### Selecting among films with (11-20) faces that contain oxygen by electron affinity

Out of 10 films with (11-20) faces that contain oxygen, one with an electron affinity of 3.4 eV is wanted, within 0.2 eV. The electron affinity of each candidate is calculated separately, with PBE in CP2K. The calculations were performed on crystal structures previously relaxed with PBEsol. From earlier calculations, the band gap is already known for each candidate. The values are as follows.

| candidate | crystal structure | film | band gap (eV) |
|---|---|---|---|
| LiNbO3(11-20) | R-3 | 10.4 Å | 3.77 |
| Li2NbBiO6(11-20) | R-3 | 5.2 Å | 1.36 |
| La2SeO2(11-20) | P-3m1 | 8.1 Å | 2.15 |
| LiGaO2(11-20) | R-3m | 5.8 Å | 2.57 |
| LiBiO3(11-20) | R-3c | 8.1 Å | 0.15 |
| CdAs2O6(11-20) | P-31m | 7.3 Å | 1.55 |
| LiAlO2(11-20) | R-3m | 7.0 Å | 3.28 |
| GaAgO2(11-20) | P3m1 | 9.4 Å | 0.33 |
| Sc2CO(11-20) | P-6m2 | 3.8 Å | 0.27 |
| WO3(11-20) | P6/mmm | 12.3 Å | 0.66 |

Among films with (11-20) faces that contain oxygen, a larger band gap has mostly gone together with a smaller electron affinity in earlier results, and the search uses this to choose the next candidate. The first candidate is WO3(11-20), and its electron affinity comes out at 6.3 eV. The result is above the target. We therefore move to a crystal with a larger band gap, namely LiGaO2(11-20) (2.57 eV), which gives 3.5 eV. That value is close enough to 3.4 eV, so this crystal is the one sought, found after two runs.